In this example, the question is at which thickness of a film with (11-20) faces the surface energy of NbMoN2 (P-6m2) reaches 1.973 J/m², within 0.010 J/m². To answer it, we run calculations with PBEsol in GPAW. For this question, the allowed settings are 4.4, 5.9, 7.3 and 8.8 Å. A run at any other setting is not possible.

The first calculation, at 5.9 Å, gives 2.052 J/m².

This value is above the target, and one point alone does not show the direction to move. A second run at 8.8 Å gives 1.978 J/m².

We are now within the tolerance, which ends the search after two runs.